This entry follows a search among 14 crystals that contain gallium for a minimum direct gap of 4.7 eV, to within 0.2 eV. Each candidate was calculated in turn with LAK in VASP 6.6.1. Structures were relaxed with PBE first, and the properties were then calculated on those fixed structures with a different method. For each candidate the mean atomic mass is already known. It is listed here.

```
candidate,structure,mean atomic mass (u)
Y3GaN4,P3m1,49.1
AlGaIn3As5,Cm,81.6
ScGa3N4,P-6m2,38.8
Al2GaInO6,R3,33.5
Al3GaSb2P2,R3m,57.0
Al4Ga4P3N5,Pm,34.4
Sc3GaN4,P-6m2,32.6
AlGa5N6,P31m,38.3
AlGaO3,R3c,28.9
Na2GaCoO4,P-3m1,29.8
NaGaP2S7,C2,34.5
AlGa2Sb3,P6_3mc,88.6
Ga4InN5,R3m,46.4
AlGaInP3,P3m1,50.7
```

For crystals that contain gallium, previous calculations suggest a simple rule: where the mean atomic mass is higher, the minimum direct gap is mostly smaller. The next candidate is picked accordingly.

First in line is Y3GaN4. Its minimum direct gap is 1.7 eV. The result lies below the target. We therefore moved to a lower mean atomic mass and tried AlGaO3 (28.9 u), which gives 4.7 eV. This crystal meets the target of 4.7 eV and is the one we wanted. The search took two runs.